### Candidates from crystals that contain nitrogen with a required effective electron mass

We look for a crystal among 9 crystals that contain nitrogen whose effective electron mass is 0.11 mₑ, to within 0.02 mₑ. Each candidate is calculated in turn with LAK, using VASP 6.6.1. The geometries were taken from an earlier relaxation with PBEsol. For each candidate, the minimum direct gap is already known from previous calculations. The values are:

| candidate | structure | minimum direct gap (eV) |
|---|---|---|
| ScAlN2 | C2/m | 2.43 |
| Li4NF | I4_1/a | 2.90 |
| Al4GaBN6 | Cm | 4.86 |
| MgSnN2 | P3m1 | 0.38 |
| Ge2SiN4 | Cc | 3.53 |
| YSc2InN4 | I4/mmm | 1.26 |
| In3BN4 | Pm | 0.64 |
| YGa5N6 | P2/m | 0.76 |
| YSc2AlN4 | Pm | 2.65 |

Among crystals that contain nitrogen, a larger minimum direct gap has mostly gone together with a larger effective electron mass in earlier results. The search uses this as a guide.

Starting with ScAlN2, we obtain an effective electron mass of 0.58 mₑ. This is too high, so a crystal with a smaller minimum direct gap is next: MgSnN2, whose minimum direct gap is 0.38 eV. It gives 0.12 mₑ. This crystal is the one sought, and the search ends with two runs in total.